The target is a minimum direct gap of 3.480 eV for ScGaO3 (R32). A deviation of up to 0.030 eV is acceptable. We change the biaxial strain in the (0001) plane and calculate with PBE in ABINIT. Only the following settings can be chosen for a run: -1, 0, +1 and +2 %.

The first run is at 0 %. It gives 3.712 eV. This value is too high. One run does not tell us which way to go. So we make a second run at -1 %, which gives 3.921 eV. From the last two runs, a linear estimate gives about +1.1 %. The nearest available setting is +1 %. It yields 3.491 eV. We have hit the target within the tolerance. The search is over.